# Searching crystals of space group P-3m1 for a wanted elastic constant C33

We look for a crystal with an elastic constant C33 of 189 GPa, within 10 GPa. There are 11 crystals of space group P-3m1 to choose from. Each candidate is calculated on its own, with SevenNet-l3i5 in SevenNet. Earlier calculations give the volume per atom of each candidate. The table lists them.

\begin{tabular}{lr}
\hline
candidate & volume per atom (Å³) \\
\hline
Ba2SrO3 & 20.545 \\
LaYMn2O6 & 13.792 \\
CuAu2Ge3 & 18.707 \\
ScGa2InO6 & 11.644 \\
Ag8OF3 & 15.512 \\
YSc2N3 & 12.608 \\
LaAl2Pb2 & 28.881 \\
MgMn2Te3 & 25.198 \\
BaSr2Hf3O9 & 14.414 \\
ScGa3Cu4O8 & 11.769 \\
ZnCd2F6 & 12.866 \\
\hline
\end{tabular}

Among crystals of space group P-3m1, the elastic constant C33 is mostly lower where the volume per atom is larger. This is known from earlier results. We choose candidates with it in mind.

We start with MgMn2Te3. Its elastic constant C33 comes out as 44 GPa. This falls short. We try CuAu2Ge3, with a smaller volume per atom of 18.707 Å³. It gives 144 GPa. From the last two points, a straight line suggests a volume per atom near 15.786 Å³. We take Ag8OF3, which has 15.512 Å³. The result is 184 GPa. So this crystal is the one we wanted. We stop.